Which pressure gives the wanted minimum optical phonon frequency for WMoTe2S2 (P-6m2)

The minimum optical phonon frequency of WMoTe2S2 (P-6m2) should come to 27.7 cm⁻¹, within 1.0 cm⁻¹. I searched for the pressure that does this, using r2SCAN+rVV10 in VASP 6.6.1. Keep in mind that the settings are limited to 0, 2, 4 and 6 GPa.

I began with a run at 0 GPa. It came out at 24.3 cm⁻¹.

Since the first setting sits at the edge of the range and fell short, only one direction is open. I ran 2 GPa next. The result is 30.6 cm⁻¹. 0 GPa and 2 GPa are neighbours among the settings. The target of 27.7 cm⁻¹ lies between their results, but neither is within the tolerance. The closest is 2 GPa, with 30.6 cm⁻¹. A straight line between the two reaches the target at about 1.1 GPa.